The question addressed here is which of 12 crystals that contain oxygen reaches a mean nearest-neighbour distance of 1.9608 Å, with a tolerance of 0.0100 Å. It is answered by calculating the mean nearest-neighbour distance with MACE-MPA-0 in MACE, candidate by candidate.

The following table lists the candidates together with their mean atomic mass, which is already known.

| candidate | structure | mean atomic mass (u) |
|---|---|---|
| BaCuSnO4 | I4mm | 54.8 |
| NaTmO2 | I4_1/amd | 56.0 |
| K4NbSbO6 | P3 | 38.9 |
| ZrHfInTlO6 | Cm | 68.5 |
| Na2NbSbO6 | R-3 | 35.7 |
| HfNb2SnO8 | P-4m2 | 50.9 |
| BaSrFeBiO6 | F-43m | 58.6 |
| Sr4Sb2O | I4/mmm | 87.1 |
| Ti2GeSnO6 | P4/mmm | 38.3 |
| MgCu3O4 | P3m1 | 34.9 |
| Zr2TiPb3O9 | Pm | 66.4 |
| LaTiSO6 | P312 | 35.0 |

In earlier results for crystals that contain oxygen, those with a higher mean atomic mass have, for the most part, a larger mean nearest-neighbour distance. The selection of candidates takes this into account.

1. Zr2TiPb3O9 is taken as the starting candidate, and its mean nearest-neighbour distance is found to be 2.0672 Å.
2. With the value too high, BaSrFeBiO6 is chosen next for its lower mean atomic mass of 58.6 u. The calculation returns 2.2184 Å.
3. The result for BaSrFeBiO6 runs against the expected trend, moving away from the target. The mean atomic mass therefore offers only partial guidance, and the search continues. With the value too high, K4NbSbO6 is chosen next for its lower mean atomic mass of 38.9 u. The calculation returns 2.2064 Å.
4. That is too high, so the next candidate has a lower mean atomic mass: MgCu3O4, at 34.9 u. It gives 1.9608 Å.

The deviation from the target is within the tolerance, which identifies this crystal as the one sought.